At which biaxial strain in the (0001) plane does the minimum direct gap of MoS2 (P6_3/mmc) come to 1.575 eV, within 0.010 eV? Calculations with r2SCAN+D3(BJ)-ATM in the unnamed code answer this. Runs are available only at the following settings: 0, +0.75, +1.5 and +2.25 %.

The first run, at 0 %, gives 1.740 eV. Since the first value, taken at one end of the available settings, was too high, the remaining candidates all lie on a single side. Next comes +0.75 %, and it gives 1.655 eV.

From a straight line through the two latest results, the target should be reached at roughly +1.46 %. At +1.5 %, the nearest setting available, the result is 1.576 eV. That falls within the tolerance, which completes the search in three runs.

All runs from this section are collected below, in the order in which they were made.

```
strain (%),minimum direct gap (eV)
0,1.740
0.75,1.655
1.5,1.576
```